For TiTaO4 (Cmmm), we look for the biaxial strain in the (100) plane that brings the density to 7.304 g/cm³, within 0.010 g/cm³. The runs are done with PBEsol in VASP. Runs can only be done at -1, -0.5, 0, +0.5 and +1 %. Nothing in between is available.

A first run at +0.5 % gives a value of 7.238 g/cm³. The value so far is too low. Since stretching a crystal usually lowers its density, the next run moves to 0 %, which gives 7.298 g/cm³. The target of 7.304 g/cm³ is met within the tolerance, and the search finishes after two runs.